Using VASP with PBEsol, the search determines the biaxial strain in the (0001) plane at which the minimum optical phonon frequency of Si5GeN8 (R-3m) equals 229 cm⁻¹, within a tolerance of 1 cm⁻¹. The available settings are -3, -2, -1 and 0 %, and runs at any other setting are not possible.

The initial run is made at 0 % and returns 220 cm⁻¹. With the starting setting at the edge of what is available and its result below the target, the search can only proceed in one direction. It moves to −1 %, where the calculation returns 225 cm⁻¹. A straight line through the last two runs reaches the target at about −1.8 %. The nearest available setting is −2 %, which gives 229 cm⁻¹. After three runs, the setting −2 % gives 229 cm⁻¹, close enough to 229 cm⁻¹ to end the search.